## Log: maximum zone-centre phonon frequency without LO shift of SiGe2 (I-4m2) as a function of biaxial strain in the (110) plane

I want to find the biaxial strain in the (110) plane at which the maximum zone-centre phonon frequency without LO shift of SiGe2 (I-4m2) reaches 396.5 cm⁻¹, within 1.0 cm⁻¹, using r2SCAN calculations in VASP. I can only run the calculations at -2, -1, 0, +1 and +2 %.

First setting tried: 0 %. Result: 408.0 cm⁻¹.

Too high. With a single point I cannot tell the direction, so I tried +1 % as well and got 402.3 cm⁻¹.

By a straight line through the last two results, the target lies at about +2.0 %. I ran the nearest setting, +2 %, and got 396.8 cm⁻¹.

That matches 396.5 cm⁻¹ within tolerance. Done.